At which biaxial strain in the (0001) plane does the density of CdZnS2 (P3m1) come to 4.43 g/cm³, to within 0.01 g/cm³? We answer this question with Stillinger-Weber calculations in LAMMPS. Calculations are available only at the following settings: -1, 0, +1 and +2 %.

The calculation at -1 %, our starting point, gives 4.59 g/cm³. As the value found so far is too high and stretching a crystal usually lowers its density, the search continues with 0 %. The result at this setting is 4.53 g/cm³. A straight line through the last two runs reaches the target at about +1.7 %. The nearest available setting is +2 %, which gives 4.42 g/cm³. This agrees with the target within the tolerance, and the search concludes.